We search 16 bismuth-doped crystals that contain oxygen for a substitution energy of 4.42 eV, allowing 0.30 eV either way. One candidate at a time, the substitution energy is calculated with HSE06 in the unnamed plane-wave code.

Earlier calculations provide the distance to the site's neighbours of every candidate, as listed here.

```json
[
  {"candidate": "ScTaO4", "crystal structure": "P2/c", "defect": "Bi-doped, cell of 24 atoms", "mean distance to neighbours (Å)": 2.0831},
  {"candidate": "CdO", "crystal structure": "rock salt", "defect": "Bi-doped, cell of 32 atoms", "mean distance to neighbours (Å)": 2.3775},
  {"candidate": "Sr4SnO6", "crystal structure": "R-3c", "defect": "Bi-doped, cell of 44 atoms", "mean distance to neighbours (Å)": 2.2363},
  {"candidate": "MgO2", "crystal structure": "Pa-3", "defect": "Bi-doped, cell of 48 atoms", "mean distance to neighbours (Å)": 2.3370},
  {"candidate": "In2Si2O7", "crystal structure": "C2/m", "defect": "Bi-doped, cell of 33 atoms", "mean distance to neighbours (Å)": 2.3606},
  {"candidate": "CaCuO2", "crystal structure": "P4/mmm", "defect": "Bi-doped, cell of 32 atoms", "mean distance to neighbours (Å)": 2.4898},
  {"candidate": "La3SnO3", "crystal structure": "C2/m", "defect": "Bi-doped, cell of 28 atoms", "mean distance to neighbours (Å)": 3.8657},
  {"candidate": "Mg2SiO4", "crystal structure": "P-3m1", "defect": "Bi-doped, cell of 42 atoms", "mean distance to neighbours (Å)": 2.0826},
  {"candidate": "MgSiO3", "crystal structure": "C2/c", "defect": "Bi-doped, cell of 40 atoms", "mean distance to neighbours (Å)": 2.0783},
  {"candidate": "Ta2O5", "crystal structure": "C2/c", "defect": "Bi-doped, cell of 28 atoms", "mean distance to neighbours (Å)": 2.0724},
  {"candidate": "ZrSiO4", "crystal structure": "I4_1/amd", "defect": "Bi-doped, cell of 48 atoms", "mean distance to neighbours (Å)": 2.0186},
  {"candidate": "In2Ge2O7", "crystal structure": "C2/m", "defect": "Bi-doped, cell of 33 atoms", "mean distance to neighbours (Å)": 2.0655},
  {"candidate": "Ta2VO6", "crystal structure": "P4_2/mnm", "defect": "Bi-doped, cell of 36 atoms", "mean distance to neighbours (Å)": 2.2687},
  {"candidate": "SrSc2O4", "crystal structure": "Cmcm", "defect": "Bi-doped, cell of 42 atoms", "mean distance to neighbours (Å)": 2.3329},
  {"candidate": "SiO2", "crystal structure": "C2/c", "defect": "Bi-doped, cell of 24 atoms", "mean distance to neighbours (Å)": 2.0797},
  {"candidate": "TaNO", "crystal structure": "C2/m", "defect": "Bi-doped, cell of 48 atoms", "mean distance to neighbours (Å)": 2.1789}
]
```

Earlier results show that, for bismuth-doped crystals that contain oxygen, the substitution energy is mostly lower where the distance to the site's neighbours is larger. This is the rule we use to pick candidates.

First up is Bi-doped MgSiO3. Its substitution energy is 8.18 eV. Too high. The next candidate should have a larger distance to the site's neighbours, so we pick Bi-doped CaCuO2, with 2.4898 Å, and get 4.27 eV. That makes this crystal the one we wanted, and the search is done.